# Tuning the density of Nb2O5 (C2/m) by strain along [001] under uniaxial stress

We searched for the strain along [001] under uniaxial stress that brought the density of Nb2O5 (C2/m) to 4.63 g/cm³, to within 0.01 g/cm³, using HSE06 calculations in the unnamed code. Only a fixed set of settings was available for the simulations: -3, -2, -1 and 0 %.

The first run, at 0 %, gave 4.54 g/cm³. With the current value too low, the search drew on a basic fact: stretching a crystal usually lowers its density. Following it, the next run was made at -2 % and gave 4.60 g/cm³. Fitting a straight line to the last two runs gave an estimate of about -3.0 %. The closest available setting was -3 %, and it yielded 4.63 g/cm³. The search stopped at -3 %, where the value of 4.63 g/cm³ met the target. It had taken three runs.